The task is to find the biaxial strain in the (001) plane that brings the density of AlCuTe2 (I-42d) to 5.22 g/cm³. A deviation of up to 0.01 g/cm³ is accepted. We use PBEsol in VASP 6.6.1. We can compute results at -3, -1.5, 0, +1.5 and +3 %, and at no other setting.

At -1.5 %, the first run yields 5.40 g/cm³. The value so far is too high. It is known that stretching a crystal usually lowers its density. The next run therefore used 0 % and gave 5.33 g/cm³. The last two runs define a straight line. It meets the target near +2.4 %. The nearest setting we can use is +3 %, which gives 5.22 g/cm³. The target of 5.22 g/cm³ is reached at +3 %, with 5.22 g/cm³.

Each run is listed in the table below, in sequence.

```
strain (%),density (g/cm³)
-1.5,5.40
0,5.33
3,5.22
```